Here the task is to tune the pressure until the mean nearest-neighbour distance of GaAl3N4 (Pm-3m) is 2.031 Å, within 0.001 Å. The runs are done with PET-OMat-S in UPET. Keep in mind that runs exist for 0, 3, 6, 9 and 12 GPa only.

At 0 GPa, the first calculation gives 2.061 Å.

The current value is too high. We know that pressure usually brings the atoms closer together. That points to 3 GPa as the next setting, and it gives 2.054 Å.

A linear estimate based on the last two runs points to about 12.9 GPa. We take the nearest available setting, 12 GPa, which gives 2.031 Å.

With 2.031 Å at 12 GPa, the target of 2.031 Å is met after three runs.